I looked for the pressure at which the lattice parameter c of AgPbBrO (P4/nmm) comes to 13.2602 Å, within 0.0800 Å, using r2SCAN+rVV10 in the unnamed code. Runs are possible only at 0, 1, 2, 3 and 4 GPa.

At 2 GPa, the first run gives 12.7362 Å. The value so far is too low. Since pressure usually shortens the lattice parameters, the next run was 1 GPa, which gave 13.2316 Å. That is within the tolerance of the target, so the search ends here.